The question is which of 9 crystals that contain cobalt reaches a density of 6.1 g/cm³, within 0.2 g/cm³. Candidates are calculated one after another using PBEsol in VASP.

Candidates with their known mean atomic mass:

```
candidate    structure  mean atomic mass (u)
La2In8Co        P4/mmm                114.12
CaCo2O4         spinel                 31.71
Al3CoNiIr         P4mm                 65.13
Al4Co2NiPt      P4/mmm                 59.95
CoPdPt2Si4          Pm                 83.48
NbCoSi2         P4/mmm                 52.00
Al6CoCu4Ir        P2/m                 55.60
FeCoSi4           R-3m                 37.85
Zr4Co4Bi3Sb      P-43m                112.44
```

In crystals that contain cobalt, mean atomic mass is a useful guide, since earlier results mostly pair a higher mean atomic mass with a higher density.

1. The search begins with CoPdPt2Si4, whose density is 10.0 g/cm³.
2. Since the value is too high, FeCoSi4 is tried next for its lower mean atomic mass of 37.85 u. It gives 5.0 g/cm³.
3. Following a straight line through the last two results, a mean atomic mass of about 47.89 u should fit. NbCoSi2, with 52.00 u, is the nearest remaining and gives 6.7 g/cm³.

NbCoSi2 gave the closest result, 6.7 g/cm³. By the rule guiding the search and the results so far, the wanted crystal needs its mean atomic mass between 37.85 u and 52.00 u. No untried candidate is in that window, so the search stops after three runs.